# Searching among crystals that contain aluminium for a given formation energy

Among 10 crystals that contain aluminium, which one has a formation energy equal to -0.463 eV/atom, to within 0.040 eV/atom? We answer this by calculating the formation energy of candidates in turn, using LDA in VASP 6.6.1. From earlier calculations, the mean nearest-neighbour distance of each candidate is already known, as listed below.

```
candidate  structure  mean nearest-neighbour distance (Å)
Al2CdS4       spinel                                2.417
NdAlGe        I4_1md                                2.671
Al2CdS4          I-4                                2.286
Zn2AlCu5      I4/mmm                                2.524
Al3GaAsP3        R3m                                2.360
AlAgH2CO5       Imma                                1.338
NaAlSi        P4/nmm                                2.712
Al6As5P         P3m1                                2.420
VAlOs2       Heusler                                2.579
TaNbAlMo3       Cmm2                                2.691
```

Among crystals that contain aluminium, a larger mean nearest-neighbour distance has mostly gone with a higher formation energy in earlier results, and this guides which candidate to try.

1. The first candidate is Al2CdS4 (I-4), whose formation energy comes out at -1.061 eV/atom.
2. The result is below the target. The next candidate should have a larger mean nearest-neighbour distance, and NaAlSi, at 2.712 Å, gives -0.112 eV/atom.
3. Drawing a straight line through the two most recent results, we expect the target near a mean nearest-neighbour distance of 2.554 Å. The closest remaining candidate is VAlOs2, at 2.579 Å, which yields -0.460 eV/atom.

This crystal is therefore the one we wanted, found after three runs.